For NaHO (P2_1/m), the maximum gap near the Fermi level depends on the share of Na replaced by Ba. The search seeks a maximum gap near the Fermi level of 3.11 eV, within 0.07 eV. The calculations use the unnamed code with r2SCAN. The possible settings are 0, 6.25, 12.5 and 25 %. Values between them were not calculated.

The search starts at 12.5 %. This gives 2.44 eV. The result is too low. A second run at 25 % shows the direction. It gives 2.39 eV. The direction was wrong. A run at 0 % follows on the other side. The result is 3.71 eV. The results at 0 % and 12.5 % lie on either side of the target. So 6.25 % is tried next. It gives 3.07 eV. The result lies within the tolerance. No further runs were needed.